For SiSn (Pmma), which share of Si replaced by Sb gives a lattice parameter c of 6.038 Å within 0.008 Å? Calculations with PBEsol in VASP 6.6.1 answer this. We can run at 0, 6.25, 12.5 and 25 % and at no other setting.

Run 1 at 12.5 % gives 6.006 Å. Below target. We try 0 % to learn which way to move. It gives 6.033 Å. The target was 6.038 Å. This result is within the tolerance, so the search stops.